Which of 13 crystals that contain titanium has a minimum direct gap of 0.96 eV, within 0.06 eV? The minimum direct gap is calculated with r2SCAN+rVV10 in VASP 6.6.1, one candidate at a time. The crystal structures were relaxed beforehand with r2SCAN+D3(BJ). Before any calculation, the mean atomic mass of every candidate is at hand:

| candidate | structure | mean atomic mass (u) |
|---|---|---|
| ZrHf2TiSe8 | P2 | 94.0 |
| Zr2TiSe6 | C2/m | 78.2 |
| TiSn2Se3S3 | R3 | 68.7 |
| HfTiSe2S2 | Pm | 74.7 |
| Zr2HfTiSe8 | P2/m | 86.7 |
| TiP2O6F2 | P-3m1 | 22.2 |
| ZrHf2TiS8 | P2/m | 62.7 |
| ZrTiSeS3 | P3m1 | 52.4 |
| TiSeS | R3m | 53.0 |
| TiN2O6F2 | P-3m1 | 19.1 |
| TiPtS4 | P2/m | 61.9 |
| ZrTiP2Cl2 | Pm | 45.3 |
| Hf2TiSe6 | C2/m | 97.6 |

For crystals that contain titanium, the mean atomic mass and the minimum direct gap tend to move in opposite directions. Earlier results show that a higher mean atomic mass mostly means a smaller minimum direct gap. The search follows that hint.

The search opens with Hf2TiSe6. Its minimum direct gap is 0.24 eV. That is too low, so the next candidate should have a lower mean atomic mass. The choice is HfTiSe2S2, whose mean atomic mass is 74.7 u. It gives 0.42 eV. The result is too low. The next pick is TiSeS, with a lower mean atomic mass of 53.0 u. It returns 0.94 eV. It lies within the tolerance, so this is the crystal that was sought. The search took three runs.